## Crystals that contain indium: selection by minimum direct gap

Which of 10 crystals that contain indium has a minimum direct gap of 2.08 eV, within 0.05 eV? To answer this, the minimum direct gap is calculated for one candidate at a time with HSE06 in VASP. The calculations start from structures previously relaxed with r2SCAN.

For all candidates, the mean atomic mass is known already, as listed here.

\begin{tabular}{lrr}
\hline
candidate & structure & mean atomic mass (u) \\
\hline
InAlSb2 & Pmn2\_1 & 96.33 \\
In2CuAgTe4 & I-4 & 113.93 \\
YSc3In4N8 & P3m1 & 49.69 \\
Sr2In2O5 & Ima2 & 53.88 \\
Sc2AlInN4 & Cmmm & 35.97 \\
In2O3 & R3m & 55.53 \\
Ga2InAsP2 & P3m1 & 65.19 \\
ScIn5N6 & P3m1 & 58.59 \\
AlGaInAs3 & Imm2 & 72.72 \\
AlGaInN3 & P6\_3mc & 42.26 \\
\hline
\end{tabular}

Previous results show a trend within crystals that contain indium: a higher mean atomic mass mostly goes with a smaller minimum direct gap. The search uses this to choose.

Calculation begins with Ga2InAsP2, which gives 1.08 eV. Since the result falls short of the target, the next candidate is AlGaInN3, with a lower mean atomic mass of 42.26 u. Its result is 2.10 eV. The result matches the target of 2.08 eV within the tolerance, so this is the crystal that was looked for.